The question was at which thickness of a film with (11-20) faces the electron affinity of LiAlO2 (R-3m) comes to 2.31 eV, within 0.02 eV. I answered it by calculations with PBEsol in VASP. As it stands, we can compute results at 4.2, 5.6, 7 and 8.4 Å and at no other settings.

The first run, at 7 Å, gave 2.39 eV. This value is too high. As one run does not show which way to go, I tried 8.4 Å next, which gave 2.31 eV. With this result the target is met within the tolerance, after two runs.